Our question concerns Sr2TiSnO6 (Fm-3m): for which strain along [110] under uniaxial stress is its volume per atom equal to 12.78 Å³, within a tolerance of 0.01 Å³? We answer it by calculation, using GPAW with PBEsol. Only the settings 0, +1, +2 and +3 % are available for the calculations.

A first calculation is made at 0 %. The result is 12.59 Å³.

The current value is too low. From physics we expect the following: stretching a crystal usually gives it more volume. Following this, we continue with +2 % and obtain 12.71 Å³.

If we draw a straight line through the last two runs, it meets the target at roughly +3.2 %. We therefore take the nearest available setting, +3 %, and obtain 12.77 Å³.

At +3 % we obtain 12.77 Å³, which is within the tolerance. The search is complete after three runs.